**Al3Ga3As2PN3 (P31m): mean nearest-neighbour distance as controlled by biaxial strain in the (0001) plane**

Target: a mean nearest-neighbour distance of 2.031 Å ± 0.001 Å for Al3Ga3As2PN3 (P31m). The setting varied is biaxial strain in the (0001) plane, and each run is a PBEsol calculation in Quantum ESPRESSO. The available settings are limited to -3.6, -2.4, -1.2 and 0 %.

Starting at 0 %, the value obtained is 2.051 Å. It is known that stretching a crystal usually moves its atoms apart. As the value at this point was too high, -1.2 % was chosen next and returned 2.044 Å. On a straight-line estimate the target falls at about -3.4 %, so the next run is at the nearest setting, -3.6 %. It gives 2.031 Å. That lies close enough to 2.031 Å, and the search stops after three runs.